## Looking through crystals that contain molybdenum for a given formation energy

The question is which of 13 crystals that contain molybdenum reaches a formation energy of -0.28 eV/atom within 0.03 eV/atom. Each candidate gets its own PBE+D3(BJ) calculation in GPAW.

Each candidate is listed with its mean atomic mass, known beforehand.

| candidate | structure | mean atomic mass (u) |
|---|---|---|
| Mo2TeS3 | P-6m2 | 69 |
| W2Mo2TeSe4S3 | Pm | 92 |
| WMo3Te6Se2 | Pm | 116 |
| W3MoSe3S5 | Pm | 87 |
| Mo2SeS3 | P2/m | 61 |
| W3MoTe6S2 | Pm | 123 |
| MoSnTeS3 | P3m1 | 73 |
| TaV2MoS8 | P-6m2 | 53 |
| TiWMo2Te2Se6 | Cm | 96 |
| HfWMo2Te8 | Pm | 131 |
| TiW2MoS8 | Pmm2 | 64 |
| TiMo3Se3S5 | P3m1 | 61 |
| Ti2WMoS8 | Pmm2 | 53 |

I rely on a trend seen in earlier results for crystals that contain molybdenum: those with a higher mean atomic mass mostly have a higher formation energy.

1. Starting with Mo2SeS3, I obtain a formation energy of -0.93 eV/atom.
2. To bring the value up I go to a higher mean atomic mass: W3MoTe6S2 at 123 u gives -0.32 eV/atom.
3. The last two results define a straight line that reaches the target at a mean atomic mass of about 127 u. Of the candidates not yet calculated, HfWMo2Te8 (131 u) is closest, and its result is -0.29 eV/atom.

This is the crystal I was looking for.